### A search among crystals of space group I422 for a given band gap

The aim is to find, among 11 crystals of space group I422, one whose band gap is 7.3 eV within 0.1 eV. Candidates are done one at a time, with r2SCAN in VASP. Earlier calculations provide the formation energy of every candidate. The table shows them.

| candidate | formation energy (eV/atom) |
|---|---|
| Cr4BC | 0.01 |
| AuPdPb4 | -0.15 |
| LuGa3Te4 | -0.40 |
| GaIn3Te4 | -0.32 |
| CsKH2F4 | -2.40 |
| KLiSn4I10 | -0.87 |
| Ga3TlS4 | -0.64 |
| KLiSn4Cl10 | -1.34 |
| Ta4BC | -0.37 |
| KLiSn4Br10 | -1.16 |
| Al4CuPt | -0.46 |

Among crystals of space group I422, those with a higher formation energy mostly have a smaller band gap. Earlier results show this. The search uses it.

The search starts with KLiSn4Cl10. The result is 3.3 eV. The result lies below the target. Next is CsKH2F4, with a lower formation energy of -2.40 eV/atom. It gives 7.3 eV. This crystal matches the target. The search ends after two runs.